**A search over point defects in crystals that contain germanium for a given maximum gap near the Fermi level**

Which of the 13 point defects in crystals that contain germanium reaches a maximum gap near the Fermi level of 0.203 eV, within 0.030 eV? The candidates are calculated in turn with PBEsol, using GPAW 26.7.0.

The following table gives the change in volume per atom of the candidates, as obtained in earlier calculations.

```
candidate   crystal structure                      defect  change in volume (%)
Si4Ge                    R-3m                    4.17% Ga                   0.5
Si3GeO8                    C2  Al-doped, cell of 24 atoms                   3.8
SiGe                       Cm  Ga-doped, cell of 32 atoms                   0.5
Si7Ge6C                    R3  Al-doped, cell of 28 atoms                   0.6
Ge2SnTe2Se               P3m1   I-doped, cell of 24 atoms                   0.9
Ca2Ge                    Pnma                    12.5% As                  -0.4
Ge6Te3SeS2                 P1  As-doped, cell of 24 atoms                  -0.5
Si3Ge2                   C2/m  Ga-doped, cell of 30 atoms                   0.1
Si7Ge5                     R3                     14.3% P                  -0.6
Si11Ge                   Pmm2   P-doped, cell of 24 atoms                  -1.1
Zn2SiGeP4                 I-4  Sn-doped, cell of 32 atoms                   2.2
Si11Ge5                    Pm  Sb-doped, cell of 32 atoms                   1.1
Ge3Sn3N8                   R3   O-doped, cell of 28 atoms                   2.1
```

The choice is guided by earlier results for point defects in crystals that contain germanium, which show that those with a larger change in volume per atom mostly have a larger maximum gap near the Fermi level. Starting with Ga-doped SiGe, the maximum gap near the Fermi level is found to be 0.384 eV. The result exceeds the target. The next candidate therefore has a smaller change in volume per atom: Ga-doped Si3Ge2 (0.1 %), which gives 0.306 eV. According to a straight line through the last two points, the target lies at a change in volume per atom of about -0.4 %. The remaining candidate closest to this is Ca2Ge with 12.5% As (-0.4 %), giving 0.299 eV. This is too high, so a crystal with a smaller change in volume per atom is chosen next: As-doped Ge6Te3SeS2, with a change in volume per atom of -0.5 %. It gives 0.294 eV. Since the value lies above the target, Si7Ge5 with 14.3% P follows, with its smaller change in volume per atom of -0.6 %. It yields 0.200 eV. This crystal is therefore the one that was sought, and the search ends here.